The aim is a density of states near the Fermi level of 1.2 states/eV per atom (within 0.1 states/eV per atom) among 13 crystals that contain molybdenum. r2SCAN calculations in the unnamed plane-wave code treat one candidate at a time. As a starting point, the table below gives the mean nearest-neighbour distance of each candidate from earlier calculations.

| candidate | structure | mean nearest-neighbour distance (Å) |
|---|---|---|
| Nb2Mo | I4/mmm | 2.777 |
| V2Mo | I4/mmm | 2.623 |
| TiTaMo2Si4 | Pmm2 | 2.553 |
| Ti3Al2Mo | P-3m1 | 2.690 |
| Ti2Mo | I4/mmm | 2.692 |
| NbMoN2 | P-6m2 | 2.195 |
| TaMo | CsCl type | 2.784 |
| Hf2Mo | I4/mmm | 2.839 |
| HfMo2 | cubic Laves | 2.821 |
| RuMo | P-3m1 | 2.678 |
| NbMo3CN3 | P3m1 | 2.182 |
| WMoSi2Ge2 | Amm2 | 2.621 |
| Ta3Mo | Fm-3m | 2.822 |

The choice of candidates relies on a trend from earlier results for crystals that contain molybdenum: a larger mean nearest-neighbour distance mostly goes with a higher density of states near the Fermi level. Starting with RuMo yields 1.0 states/eV per atom. A larger mean nearest-neighbour distance is needed, and Nb2Mo (2.777 Å) is calculated next, returning 0.9 states/eV per atom. With Nb2Mo, the rule of thumb based on mean nearest-neighbour distance fails, and the result moves away from the target. The search continues. Next is Hf2Mo, whose mean nearest-neighbour distance of 2.839 Å is larger. Its result is 1.3 states/eV per atom. This identifies the crystal sought, which concludes the search.